This section describes a search over 13 crystals that contain chlorine. The target is a band gap of 1.0 eV, with a tolerance of 0.2 eV, and each band gap is computed with PBE+D3(BJ) in Quantum ESPRESSO, one candidate at a time. Before these calculations, the structures were relaxed with a different method, PBEsol. The mean atomic mass is known beforehand for all candidates and is given in the following table.

```
candidate       structure  mean atomic mass (u)
NaCl            rock salt                 29.22
KClO3                 R3m                 24.51
KCl             rock salt                 37.27
Cs2TeCl6            Fm-3m                 67.35
Sr2NCl               R-3m                 56.17
K3Br2Cl              P3m1                 52.09
RbCl            rock salt                 60.46
CsCl            rock salt                 84.18
Cs4NaLiGa2Cl12        R3m                 56.32
AgCl            rock salt                 71.66
Cd4AsPCl2              Pm                 78.30
Cs2Rb2NCl              Pm                 81.04
K3Br2Cl             P-6m2                 52.09
```

In crystals that contain chlorine, as earlier results show, the band gap mostly decreases as the mean atomic mass becomes higher. This served as our guide in the search. For Cd4AsPCl2, the first candidate, the calculated band gap is 0.0 eV. Too low, so we move to a lower mean atomic mass. The candidate AgCl has 71.66 u and gives 0.9 eV. With 0.9 eV, AgCl is within tolerance, so it is the answer. In total we needed two runs.